# Worked problem: a target formation energy among crystals that contain titanium

Using PBEsol in Quantum ESPRESSO 7.5, candidates among 9 crystals that contain titanium are calculated one by one until one has a formation energy within 0.100 eV/atom of −0.417 eV/atom. Known volumes per atom of the candidates, from earlier calculations, are listed below.

| candidate | structure | volume per atom (Å³) |
|---|---|---|
| TiVO4 | Pc | 10.0 |
| TiO | C2/m | 10.5 |
| TiTaO4 | Cmmm | 11.1 |
| TiAl2Pd3 | P-3m1 | 14.5 |
| HfTiO4 | R-3m | 9.9 |
| TiV2RuO6 | R3 | 9.9 |
| TiNbAl2 | I4/mmm | 16.0 |
| Hf2TiNbO8 | I-42m | 10.6 |
| LiHfTiBiO6 | F-43m | 12.3 |

Since earlier results for crystals that contain titanium mostly pair a larger volume per atom with a higher formation energy, this trend directs the search.

First comes TiAl2Pd3. Its formation energy is −0.810 eV/atom. That is too low, so a crystal with a larger volume per atom comes next: TiNbAl2, with a volume per atom of 16.0 Å³. It gives −0.390 eV/atom. That matches the target of −0.417 eV/atom, and the search stops after two runs.